Share of P replaced by As as a means of setting the lattice parameter b of AlIn3SbP3 (Amm2)

We determine the share of P replaced by As at which the lattice parameter b of AlIn3SbP3 (Amm2) reaches 8.71 Å to within 0.01 Å, using PBE calculations in GPAW. Runs are available exclusively at 0, 33.3, 66.7, 83.3 and 100 %, and no intermediate settings were examined.

Starting at 83.3 %, we obtain 8.68 Å. With the result too low and only one point available, the trend cannot be inferred, so we also calculate at 33.3 %, obtaining 8.55 Å. A straight line through the last two runs reaches the target at approximately 95 %. The nearest available setting, 100 %, gives 8.71 Å. As this matches 8.71 Å within the tolerance, the procedure is complete after three runs.

A chronological summary of all runs discussed above is provided in the table that follows.

\begin{tabular}{lr}
\hline
share replaced (\%) & b (Å) \\
\hline
83.3 & 8.68 \\
33.3 & 8.55 \\
100 & 8.71 \\
\hline
\end{tabular}